Among 10 crystals of space group Pm, the one with a minimum direct gap of 3.14 eV, within 0.10 eV, is sought. Candidates are calculated one after another with PBEsol, using GPAW. The mean atomic mass of each candidate is already known and is listed below.

```
candidate,mean atomic mass (u)
MgZn4Hg3S8,71.50
MgCdSn2O4,54.77
Ti3GeO8,28.69
BiSbTe2S,123.60
TaNb2AsO10,42.98
Ta3VO10,53.84
Zr3HfO8,48.35
LaScAlBiO6,51.58
SiGePb2O8,53.59
HfSi2Ge3N8,40.33
```

The choice was guided by a trend found in earlier results for crystals of space group Pm: where the mean atomic mass is higher, the minimum direct gap is mostly smaller.

Starting with BiSbTe2S, the calculated value is 0.26 eV. The value falls short of the target. The next candidate therefore has a lower mean atomic mass: MgZn4Hg3S8, at 71.50 u, which gives 0.72 eV. The result lies below the target, so Ti3GeO8, whose mean atomic mass is lower at 28.69 u, is calculated next. It yields 3.09 eV. Its value lies within the tolerance, and it is thus the crystal sought.